Screening crystals of space group Fm-3m that contain chlorine for a chosen band gap

A band gap of 0.92 eV, within 0.10 eV, is sought among 9 crystals of space group Fm-3m that contain chlorine, calculating the candidates one by one with PBE in VASP. The crystal structures had been relaxed beforehand with PBEsol.

For all candidates, the mean atomic mass is known in advance:

```
candidate,mean atomic mass (u)
K2SnCl6,45.51
Cs2ScTlCl6,72.79
K2GaAgCl6,46.85
Rb2SbCl6,56.16
K2WCl6,52.75
Cs2HfCl6,73.00
Cs2TiCl6,58.49
Rb2ScTlCl6,63.30
K2TaCl6,52.43
```

Earlier results for crystals of space group Fm-3m that contain chlorine show that those with a higher mean atomic mass mostly have a larger band gap. The choice of candidate follows this rule.

First, Cs2ScTlCl6 is calculated, giving 3.33 eV. Too high. Moving to a lower mean atomic mass, the next candidate is Rb2SbCl6 (56.16 u), which gives 0.00 eV. Drawn through the last two results, a straight line meets the target at a mean atomic mass of about 60.75 u. Nearest among those left is Cs2TiCl6, at 58.49 u. It yields 2.26 eV. No untried candidate has a mean atomic mass between 56.16 u and 58.49 u, the interval indicated by the results and by the rule guiding the search. The search therefore stops, with the 0.00 eV of Rb2SbCl6 as the nearest result.